I looked for the biaxial strain in the (0001) plane at which Nb2CN (P-3m1) has a mean nearest-neighbour distance of 2.2490 Å, within 0.0020 Å. The runs used LAK in VASP. The calculations can only be done at -1, 0, +1 and +2 %, so those are the values to pick from.

I began with a run at 0 %. It came out at 2.2292 Å. The value is too low. From physics, stretching a crystal usually moves its atoms apart. So the next run uses +1 %. The result is 2.2392 Å. Drawing a straight line through the last two points gives about +2.0 %. The closest I could run was +2 %, which gave 2.2492 Å. This lies within the tolerance of the target. The search took three runs.